The task is to pick, from 14 crystals of space group Cmcm, a crystal whose Young's modulus is 157.05 GPa, within 8.00 GPa. The Young's modulus is computed with PBEsol in the unnamed plane-wave code, one candidate after another.

The volume per atom values below come from earlier calculations, one for each candidate.

```
candidate  volume per atom (Å³)
InBr                      30.27
InCl                      27.58
MgZr2O5                   13.37
RbPbI3                    42.48
SrZnSO                    17.12
Cs2PbO3                   22.07
BaZnO2                    15.14
Nb3Mo                     16.84
Zr3AlN                    17.07
Al2SnO5                   11.02
ThRh                      22.39
AgBF4                     13.50
ZrPb2                     24.64
Ti3Ru                     15.15
```

Earlier results show that, for crystals of space group Cmcm, those with a larger volume per atom mostly have a lower Young's modulus. The choice of candidates follows this.

1. The first candidate is Cs2PbO3, with a Young's modulus of 28.08 GPa.
2. This is too low. Going to a smaller volume per atom leads to MgZr2O5, at 13.37 Å³, which gives 158.82 GPa.

That is within tolerance, so this crystal is the answer to the search.